# Setting the strain along [0001] under uniaxial stress to obtain a target uniaxial stress for TiVCl6 (P-31m)

The task is to find the strain along [0001] under uniaxial stress at which TiVCl6 (P-31m) has a uniaxial stress of 0.581 GPa, to within 0.100 GPa, using calculations with PBE+D3(BJ) in VASP 6.6.1. Only -1.6, -0.8, +0.8 and +1.6 % are available as settings for the runs, and any answer must be chosen from among them.

A first run at −1.6 % gives a value of −1.351 GPa.

Our current result is too low, and we know that more stretching needs more tensile stress. This tells us which side of the range to search, and the next run, with +0.8 %, gives 0.622 GPa. The result is within the accepted tolerance, so we can stop.